Matching a required transverse speed of sound within crystals that contain cadmium

The task is to find which of 12 crystals that contain cadmium has a transverse speed of sound of 1.838 km/s, within 0.040 km/s. We calculate the transverse speed of sound one candidate at a time with LDA in SIESTA.

Earlier calculations supply the mean nearest-neighbour distance for every candidate. The table collects these values.

| candidate | structure | mean nearest-neighbour distance (Å) |
|---|---|---|
| Zn3CdTe4 | P-43m | 2.62 |
| AlCd2AgS4 | I-42m | 2.35 |
| CdTe | wurtzite | 2.79 |
| ZnCd3Se4 | Cm | 2.52 |
| CdO | wurtzite | 2.17 |
| Cd2SO | P4/mmm | 2.47 |
| In2Cd | antifluorite | 2.92 |
| ZnAl4CdO8 | F-43m | 1.92 |
| CdHgSeS | I-4m2 | 2.55 |
| CdGeSe | P3m1 | 2.76 |
| CdS | wurtzite | 2.49 |
| ZnCd2F6 | P-3m1 | 2.19 |

Earlier results show a trend within crystals that contain cadmium. A larger mean nearest-neighbour distance mostly comes with a lower transverse speed of sound, which points to the next candidate.

1. First, In2Cd yields 0.863 km/s.
2. The result falls short of the target. We move to a smaller mean nearest-neighbour distance and take CdHgSeS (2.55 Å), which yields 1.423 km/s.
3. A linear estimate places the target at about 2.28 Å in mean nearest-neighbour distance, so we run AlCd2AgS4, whose mean nearest-neighbour distance of 2.35 Å is nearest. The result is 2.041 km/s.
4. The straight line through the two latest results hits the target near a mean nearest-neighbour distance of 2.42 Å. Cd2SO, at 2.47 Å, is the nearest remaining choice and returns 2.477 km/s.
5. Contrary to the guiding rule, Cd2SO lands further from the target. The mean nearest-neighbour distance does not decide the outcome alone, and we go on. To bring the value down, we pick a crystal with a larger mean nearest-neighbour distance, ZnCd3Se4 at 2.52 Å. It gives 1.734 km/s.
6. That is too low, so the next candidate has a smaller mean nearest-neighbour distance: CdS, at 2.49 Å. It gives 1.849 km/s.

The result lies within the tolerance, so this is the crystal we look for, found after six runs.